## Identification among crystals that contain cadmium of a crystal with a given elastic constant C12

This entry records the search for a crystal, among 15 crystals that contain cadmium, with an elastic constant C12 of 38 GPa, within 3 GPa. The elastic constant C12 is calculated with MACE-MPA-0 in MACE, one candidate at a time. For each candidate, the formation energy is available from earlier work and appears in the table below.

```
candidate,structure,formation energy (eV/atom)
Be2CdHgS4,P3m1,-0.5711
Zn2Cd2HgS5,R3m,-0.5785
MgZn2Cd3O6,P31m,-1.5161
TbGaCd2,Heusler,-0.2024
Cd7Se5S2,R-3m,-0.4885
HfZnCdSnO6,R3,-2.1657
TiCdTeO2,P4/mmm,-1.5181
Cd2AsCl,R-3m,-0.3968
Cd5CuO6,P31m,-1.0147
CdBi2O6,P4_2/mnm,-1.0332
MgZn2CdTe4,P-4m2,-0.5822
CdHgC2O6,R-3,-1.3143
Mg2ZnCdO4,P4mm,-1.9921
Ta2Cd2O7,Fd-3m,-2.4188
Ca3Cd8,Im-3m,-0.2389
```

In earlier results for crystals that contain cadmium, those with a higher formation energy have, for the most part, a lower elastic constant C12. The selection of candidates takes this into account. The first candidate is Mg2ZnCdO4, whose elastic constant C12 comes out as 80 GPa. That is too high, so the next candidate has a higher formation energy: CdBi2O6, at −1.0332 eV/atom. It gives 85 GPa. The calculation for CdBi2O6 does not follow the rule of thumb, as the result moves away from the target. Other factors besides the formation energy therefore play a part, and further candidates are examined. With the value too high, Ca3Cd8 is chosen next for its higher formation energy of −0.2389 eV/atom. The calculation returns 32 GPa. From the last two results, a linear estimate suggests a formation energy of about −0.3288 eV/atom. The nearest candidate still available is Cd2AsCl, with a formation energy of −0.3968 eV/atom. It returns 40 GPa. With this result inside the tolerance, the crystal sought has been found after four runs.